For Si3N4 (P31c), which biaxial strain in the (0001) plane gives a minimum direct gap of 4.35 eV? Within 0.03 eV is close enough. Calculations with PBE in Quantum ESPRESSO will tell. Runs are only possible at -1, 0, +1 and +2 %.

To begin, we take 0 %. This yields 4.74 eV.

The value is above the target. To find out which way to move, we add a run at -1 %. This gives 4.94 eV.

A linear estimate from the last two points puts the target near +2.0 %. We run at +2 %, the closest setting on offer, and get 4.34 eV.

The target is met, so the search finishes.